## A screen of crystals that contain aluminium for a target volume per atom

The question here is which of 11 crystals that contain aluminium has a volume per atom of 9.9 Å³ to within 0.6 Å³. We calculate the volume per atom candidate by candidate with PBEsol, using Quantum ESPRESSO.

We start from the mean atomic mass, known in advance for all candidates:

| candidate | structure | mean atomic mass (u) |
|---|---|---|
| Al4CoNiPt2 | Cmmm | 76.96 |
| AlB2N3 | Cmc2_1 | 15.10 |
| Al2O3 | Pbcn | 20.39 |
| Al8Cu3Pt | C222 | 50.13 |
| Al10Cu4Ru | R-3m | 41.67 |
| TiAl3N4 | Pm-3m | 23.11 |
| YAl2Ni | P4/mmm | 50.39 |
| SrAl2Te4 | I422 | 93.14 |
| HfAlAu | half-Heusler | 134.15 |
| Al3Cu2 | R-3m | 41.61 |
| ZnAlGaSe4 | I-4 | 68.28 |

Among crystals that contain aluminium, a higher mean atomic mass has mostly gone together with a larger volume per atom in earlier results. This trend guides which candidate we try next. We begin with Al2O3, whose volume per atom comes out at 8.4 Å³. Since the value is too low, the next candidate should have a higher mean atomic mass. We chose TiAl3N4, with 23.11 u, and found 8.7 Å³. The value lies below the target, so we move to Al3Cu2, whose higher mean atomic mass of 41.61 u should help. It gives 13.8 Å³. In short, the search comes up empty. Judging by the results so far and the rule we followed, the wanted crystal should have a mean atomic mass between 23.11 u and 41.61 u, but the candidates not yet computed all lie outside this range. The closest value we obtained was 8.7 Å³, for TiAl3N4.